The question is which biaxial strain in the (001) plane brings the volume per atom of K2Au3 (Immm) to 28.53 Å³, within 0.06 Å³. Calculations with PET-MAD-S 1.6 in UPET 0.3.1 answer it. Runs are possible only at 0, +1.2, +2.4 and +3.6 %.

Starting at 0 % yields 27.27 Å³.

So far the result is too low. Since stretching a crystal usually gives it more volume, the next setting is +1.2 %. It gave 27.69 Å³.

The linear estimate from the last two runs is about +3.6 %. The closest setting on offer is +3.6 %. The result is 28.49 Å³.

This meets the target of 28.53 Å³ within the tolerance. The search stops after three runs.